## Finding the pressure that gives SnTeO4 (Cmmm) a chosen lattice parameter b

Using PBEsol in GPAW, we look for the pressure that brings the lattice parameter b of SnTeO4 (Cmmm) to 6.7478 Å, within 0.0100 Å. The runs can only be made at the following settings: 0, 5, 10 and 15 GPa.

A first calculation at 5 GPa yields 6.8747 Å.

At this point the value is too high. It is known that pressure usually shortens the lattice parameters, so the search moves to 15 GPa. The result there is 6.7446 Å.

This meets the tolerance, and the search finishes.

An interpolation between the runs places the exact value of 6.7478 Å near 14.75 GPa.